We want to find the biaxial strain in the (0001) plane at which Al2O3 (R-3c) has a minimum direct gap of 5.648 eV, within 0.050 eV. The runs are done with revPBE, using FLEUR MaX-R8.1. The geometry of each crystal comes from an earlier relaxation with PBE. It is worth stating the constraint explicitly: the only settings available for runs are -2, -1, 0, +1 and +2 %.

At 0 %, the starting point, the result is 5.937 eV. We are too high, but one run does not show which direction lowers the value. A second run at +2 % gives 5.346 eV. Treating the last two runs as lying on a straight line, the target falls at about +1.0 %. At +1 %, the nearest available setting, we find 5.641 eV. With this the target of 5.648 eV is reached within the tolerance, and the search ends after three runs.